Our question concerns BaCd2P2 (P-3m1): for which biaxial strain in the (11-20) plane is its in-plane stress equal to -3.647 GPa, within a tolerance of 0.300 GPa? We answer it by calculation, using UPET 0.3.1 with PET-OMAD-S. It should be kept in mind that runs are possible at -3, -1.5, +1.5 and +3 % and at no other settings.

A first calculation is made at -1.5 %. The result is -1.689 GPa. The current value is too high. From physics we expect the following: more stretching needs more tensile stress. Following this, we continue with -3 % and obtain -3.697 GPa. This is within the tolerance of the target, so the search ends here after two runs.